### Data on WPCl (P-6m2): lattice parameter a versus pressure

The search described below seeks the pressure at which WPCl (P-6m2) has a lattice parameter a of 2.9854 Å, within 0.0007 Å, with every run done with LDA in SIESTA. Runs are available at 0, 0.5, 1 and 2 GPa and at no other settings, which means the setting in question can only be one of these.

Starting at 0 GPa, the calculation gives 2.9899 Å. It is known that pressure usually shortens the lattice parameters. With the current value too high, this pointed the search toward 1 GPa, and the run there gave 2.9823 Å. A straight line through the last two runs reaches the target at about 0.59 GPa, so the nearest available setting, 0.5 GPa, is taken next and gives 2.9857 Å. This satisfies the tolerance, and the search is complete.